## Finding the strain along [001] under uniaxial stress at which Si2C3 (I-4m2) attains a chosen band gap

At what strain along [001] under uniaxial stress does Si2C3 (I-4m2) reach a band gap of 2.123 eV, within 0.020 eV? I addressed this with a series of HSE06 calculations in VASP. The crystal structures were relaxed beforehand with r2SCAN. Calculations can be carried out only at the following settings: -2.4, -1.2, 0, +1.2 and +2.4 %.

I began at -1.2 % and obtained 2.173 eV. With the result above the target and no direction yet known, I tried -2.4 % next, which gave 2.175 eV. Since the result moved away from the target, I turned to the other side and calculated at 0 %, finding 2.090 eV. Neither -1.2 % nor 0 % brought the result within the tolerance, although these adjacent settings bracket the target of 2.123 eV. The best of the two is 0 %, at 2.090 eV. By linear interpolation, the target would be met at approximately -0.5 %.